## Search among crystals that contain antimony for a given mean nearest-neighbour distance

We seek, among 12 crystals that contain antimony, one whose mean nearest-neighbour distance is 2.859 Å within 0.020 Å, calculating the mean nearest-neighbour distance of one candidate at a time with r2SCAN in GPAW 26.7.0.

Already available for all candidates is the mean atomic mass:

```
candidate	mean atomic mass (u)
AlIn2SbP2 (P3m1)	73
Ga2In2SbP3 (Cmm2)	73
MgCuSb (half-Heusler)	70
Zn3Sb2P4 (P-43m)	63
Al4SbP3 (Amm2)	40
Al6Sb2P3N (P3m1)	43
Al3GaSb3As (Amm2)	74
Sr2AlSbO6 (Fm-3m)	42
GaIn5Sb6 (P3m1)	115
Ti6GaSb (P-6m2)	60
PdSb (zinc blende)	114
SbAs2Te2S (P-3m1)	93
```

In earlier results for crystals that contain antimony, the mean nearest-neighbour distance is mostly larger where the mean atomic mass is higher. This is used to select among the candidates. Run 1, Al6Sb2P3N: 2.322 Å. Too low, so a crystal with a higher mean atomic mass is next: SbAs2Te2S, with mean atomic mass 93 u. It gives 2.869 Å. This meets the target of 2.859 Å, so the search ends with this crystal.